# Ta5Si3 (I4/mcm): setting the mean nearest-neighbour distance by adjusting the biaxial strain in the (110) plane

You wanted to know what biaxial strain in the (110) plane brings the mean nearest-neighbour distance of Ta5Si3 (I4/mcm) to 2.551 Å, give or take 0.001 Å. I ran r2SCAN calculations in VASP to find out. We can run at -1, -0.5, 0, +0.5 and +1 %, but not at anything in between or beyond those.

The first run, at 0 %, gave 2.558 Å. Because stretching a crystal usually moves its atoms apart, a value that is too high tells you which side of the range to search. I therefore went to -0.5 % and got 2.552 Å. That falls within the tolerance, so no further runs were needed.